This search looked for a crystal among 9 films that contain indium with a surface energy of 0.8 J/m², within 0.1 J/m². The surface energy was computed one candidate at a time, with CHGNet 0.3.0 in the chgnet package. Before the search, the mean nearest-neighbour distance of each candidate was collected from earlier calculations:

| candidate | crystal structure | film | mean nearest-neighbour distance (Å) |
|---|---|---|---|
| GaInSbAs(11-20) | P3m1 | 6.6 Å | 2.5473 |
| K2InTl(110) | F-43m | 8.7 Å | 3.3548 |
| GaIn2Sb2N(100) | I-4m2 | 8.2 Å | 2.4113 |
| LuInAu2(110) | Heusler | 4.9 Å | 2.9177 |
| ScInN2(110) | P4/mmm | 4.6 Å | 2.1782 |
| Sc4AlInN6(010) | C2/m | 14.0 Å | 2.1282 |
| AlIn3N4(11-20) | P3m1 | 5.1 Å | 2.0255 |
| Al2In2P3N(11-20) | P3m1 | 7.7 Å | 2.2846 |
| NaInO2(10-10) | R-3m | 5.7 Å | 2.1525 |

Among films that contain indium, a larger mean nearest-neighbour distance had mostly come with a lower surface energy in earlier results, so this trend was followed when picking candidates.

First, Al2In2P3N(11-20) was calculated, giving a surface energy of 0.4 J/m². To bring the value up, a candidate with a smaller mean nearest-neighbour distance was needed. The choice was AlIn3N4(11-20), at 2.0255 Å, and its result was 0.8 J/m². Since this was close enough to 0.8 J/m², this crystal was the one looked for and the search ended after two runs.